# Selection of a crystal from crystals of four elements by its density

For 10 crystals of four elements, the aim is to find one with a density of 4.649 g/cm³ (tolerance 0.300 g/cm³). The density was obtained one candidate at a time, using PBEsol in the unnamed code.

Values of mean atomic mass are known in advance for all candidates and are shown below.

\begin{tabular}{lrr}
\hline
candidate & structure & mean atomic mass (u) \\
\hline
TiNb2CN2 & Pm & 46 \\
K2HfSb2S6 & P-3 & 63 \\
TaWMoN3 & P-6m2 & 84 \\
AlGa2In3P6 & C2 & 58 \\
MnCd2Re5Ge4 & Cmmm & 125 \\
InCu4Sn2Sb & I4/mmm & 91 \\
Sr6TeCN2 & P4/mmm & 69 \\
La4MnFe3Si4 & I-42m & 74 \\
Co2CuAgSn4 & P2/m & 96 \\
Li2BiPO6 & R3 & 35 \\
\hline
\end{tabular}

Among crystals of four elements, mean atomic mass and density mostly rise together according to earlier results. This trend was used to pick the next candidate.

A first calculation for MnCd2Re5Ge4 yields 11.913 g/cm³. As the result is above the target, Sr6TeCN2 was chosen next for its lower mean atomic mass (69 u). This gives 4.578 g/cm³. The result lies within tolerance, so this is the crystal being searched for.